Selection among crystals of space group P-31m by elastic constant C11

From a set of 8 crystals of space group P-31m, a crystal with an elastic constant C11 of 147.9 GPa is sought, with a tolerance of 20.0 GPa. The elastic constant C11 is computed for one candidate at a time using SevenNet-l3i5 in SevenNet 0.13.0. The table below lists the previously calculated volume per atom for each of the candidates.

```
candidate    volume per atom (Å³)
Zr10AlCd6Sn                  22.0
CdPbSb4O12                   14.4
Ag2Au7                       18.1
Ta5MoN6                      10.8
MgPbSb4O12                   13.7
Ta5WN6                       10.8
Ta5CrN6                      10.7
Sc6O                         20.3
```

Earlier results for crystals of space group P-31m show that those with a larger volume per atom mostly have a lower elastic constant C11. This relation is used to guide the choice of candidates.

The first candidate is CdPbSb4O12, whose elastic constant C11 comes out as 215.4 GPa. The value lies above the target. The search therefore moves to Ag2Au7, whose volume per atom of 18.1 Å³ is larger, and obtains 156.3 GPa. This crystal meets the criterion, and no further candidates need to be examined.